Finding the share of Hf replaced by Ti that sets the band gap of ZrHf3O8 (P-42m)

The question is at which share of Hf replaced by Ti the band gap of ZrHf3O8 (P-42m) reaches 2.7 eV, within 0.1 eV. Calculations with MS2 in VASP 6.6.1 answer it. Runs are available only at 0, 33.3, 66.7 and 100 %.

The search starts at 66.7 %. The result is 3.2 eV. This is too high. One run does not show which way to go, so a second run is made at 33.3 %. It gives 3.7 eV.

The step went the wrong way, so the search turns back. The run at 100 % gives 2.8 eV. No further runs are needed. The tolerance is met.